# Finding the biaxial strain in the (001) plane that gives FeAuTeO (Cmme) a chosen volume per atom

The task is to find the biaxial strain in the (001) plane at which FeAuTeO (Cmme) has a volume per atom of 18.89 Å³, to within 0.03 Å³. The calculations use PBE in the unnamed plane-wave code. Only the following settings are available for runs: -2.25, -1.5, -0.75 and 0 %.

Starting at −0.75 %, we find 19.11 Å³.

The value so far is too high. Since stretching a crystal usually gives it more volume, the next setting should be −2.25 %. The run at −2.25 % gives 18.72 Å³.

If the value changes linearly, the target lies at about −1.60 %. So we take −1.5 %, the nearest setting, and find 18.90 Å³.

The value falls within the tolerance, so no further runs are needed. In all, the search took three runs.